Which of 10 crystals that contain lead has a maximum zone-centre phonon frequency without LO shift of 207.0 cm⁻¹, within 30.0 cm⁻¹? We calculate the maximum zone-centre phonon frequency without LO shift one candidate at a time with MACE-MPA-0 in MACE 0.3.16. Earlier calculations provide the mean nearest-neighbour distance for every candidate, as summarised below.

| candidate | structure | mean nearest-neighbour distance (Å) |
|---|---|---|
| ZrSiPb2O6 | P4mm | 2.058 |
| HfAl2PbO6 | P4/mmm | 2.003 |
| BaRu3Pb2O9 | P4/mmm | 2.162 |
| ZrHfPb3O7 | I4mm | 2.187 |
| Ti2NbPbO6 | P4/mmm | 2.079 |
| Zr4Hf3Pb | Pmm2 | 3.143 |
| LaTaPb2O6 | I4/m | 2.176 |
| EuHfTiPbO6 | F-43m | 2.164 |
| Hf2SiPbO8 | I-4m2 | 1.889 |
| HgPb2B2O6 | R-3m | 1.729 |

The choice of candidates was guided by earlier results for crystals that contain lead, in which a larger mean nearest-neighbour distance mostly came with a lower maximum zone-centre phonon frequency without LO shift.

For the first candidate, HfAl2PbO6, the calculation gives 841.0 cm⁻¹. Since the result lies above the target, we turn to a crystal with a larger mean nearest-neighbour distance, namely Zr4Hf3Pb (3.143 Å), which yields 125.6 cm⁻¹. The result is below the target, so LaTaPb2O6, with a smaller mean nearest-neighbour distance of 2.176 Å, is calculated next and gives 741.6 cm⁻¹. With the result too high, the search moves to ZrHfPb3O7, whose mean nearest-neighbour distance of 2.187 Å is larger, and obtains 685.9 cm⁻¹. After four runs, no untried candidate remains with a mean nearest-neighbour distance between 2.187 Å and 3.143 Å, which is the interval where the results and the guiding rule place the wanted crystal. Of the crystals computed, Zr4Hf3Pb came closest, with 125.6 cm⁻¹.